We want the thickness of a film with (010) faces that brings the band gap of Cd3TeSeS (Imm2) to 2.16 eV, to within 0.04 eV. Calculations with GLLB-SC in GPAW are used to find it. Before these calculations, the structures had been relaxed with PBE. Calculations are available only at the following settings: 4.4, 6.6, 8.9 and 11.1 Å.

A first run at 11.1 Å yields 2.02 eV. The first run used the setting at one end of the available range, and its result was too low. That leaves only the settings on one side, so the workflow moves on to 6.6 Å, which gives 2.30 eV. The runs at 6.6 Å and 11.1 Å fall on either side of the target. At 8.9 Å, which lies between them, the result is 2.16 eV. Since this is close enough to 2.16 eV, within the tolerance, no further runs are needed. The search took three runs in total.